The search concerns which of 16 crystals of three elements has a density of 3.2 g/cm³ to within 0.3 g/cm³. Candidates are evaluated one by one using revPBE in GPAW. The candidates are listed below together with their known mean atomic masses.

| candidate | structure | mean atomic mass (u) |
|---|---|---|
| Al2SbAs | P-4m2 | 63 |
| MgZnO2 | R3m | 30 |
| PdPtTe2 | P-3m1 | 139 |
| MgTl2C2 | P-3m1 | 91 |
| BaNbO3 | cubic perovskite | 56 |
| Cd4Se3S | P-43m | 90 |
| LiTaO3 | C2/c | 47 |
| MgAl2S4 | spinel | 30 |
| NaGaF4 | I-4m2 | 28 |
| TiCu2Ag | F-43m | 71 |
| SnPbO3 | cubic perovskite | 75 |
| CaCd2As2 | P-3m1 | 83 |
| Mg4SiGe | P4/mmm | 33 |
| AlFeCo2 | Heusler | 50 |
| ZrSiO4 | Cmmm | 31 |
| WSiGe | I4mm | 95 |

Earlier results for crystals of three elements show that a higher mean atomic mass mostly goes with a higher density, and this trend is used to guide the choice of candidates. The first candidate, ZrSiO4, yields a density of 4.7 g/cm³. Since this result is too high, a crystal with a lower mean atomic mass is selected next: NaGaF4, with 28 u, which gives 3.1 g/cm³. This result is within the tolerance, so this crystal was identified as the one sought.